Among 10 crystals of space group P3m1, we look for a density of 5.9 g/cm³, allowing 0.3 g/cm³. Candidates are calculated one after another with PET-OMat-S in UPET.

Each candidate's mean atomic mass is already available, as shown below.

```
candidate      mean atomic mass (u)
AlGa2B3N6                        24
Ca2SbI                           82
MgCdSnS3                         59
Ta2Mo3CN4                        72
Al2InBP4                         38
RuWN2                            78
Mg2Zn4SeS5                       46
InNi2Au2Pd2Ge                   114
Cd2HgSeS2                        95
Ti3Al2Mo3C4                      44
```

In earlier results for crystals of space group P3m1, candidates with a higher mean atomic mass were mostly those with a higher density. This informs which one we try next.

Ca2SbI comes first, and its density is 3.4 g/cm³. The result is below the target. Next is Cd2HgSeS2, with a higher mean atomic mass of 95 u, giving 5.7 g/cm³. With this result the crystal meets the target of 5.9 g/cm³, and we stop after two runs.